Crystals that contain germanium: selection by density

Task: find which of 12 crystals that contain germanium has a density of 7.06 g/cm³, within 0.20 g/cm³. The density is calculated for one candidate at a time with PBE in GPAW 26.7.0. The table below gives the mean atomic mass of every candidate, known in advance.

| candidate | mean atomic mass (u) |
|---|---|
| MgGeAsP (I2_12_12_1) | 50.7 |
| Co3PdGe4 (C2/m) | 71.7 |
| ScTaGe2S6 (Fm-3m) | 56.4 |
| V2WGe6 (C222) | 80.2 |
| TaSi3Ge4 (Amm2) | 69.5 |
| ZrGe2O6 (C222) | 36.9 |
| HfTaCo4Ge4 (Cmmm) | 88.6 |
| Li2AlGaGe2 (R3m) | 42.6 |
| ZrSi5Ge3C3 (P3m1) | 40.5 |
| Ge7SnPb4 (Cm) | 121.3 |
| Ti3GeO8 (Cmmm) | 28.7 |
| NbMoSi2Ge2 (Cm) | 65.0 |

Guiding rule, from earlier results for crystals that contain germanium: the mean atomic mass and the density mostly rise together, so a higher mean atomic mass points to a higher density.

Starting with ScTaGe2S6, the calculated density is 4.09 g/cm³. This is too low, so a crystal with a higher mean atomic mass is next: HfTaCo4Ge4, with 88.6 u. It gives 10.28 g/cm³. By a linear estimate the target corresponds to a mean atomic mass of about 71.8 u. The nearest remaining candidate, Co3PdGe4 (71.7 u), gives 8.39 g/cm³. A straight line through the two latest points meets the target near a mean atomic mass of 59.8 u, so NbMoSi2Ge2 (65.0 u) is chosen. Result: 7.17 g/cm³. This crystal meets the target, and no further candidates need to be checked.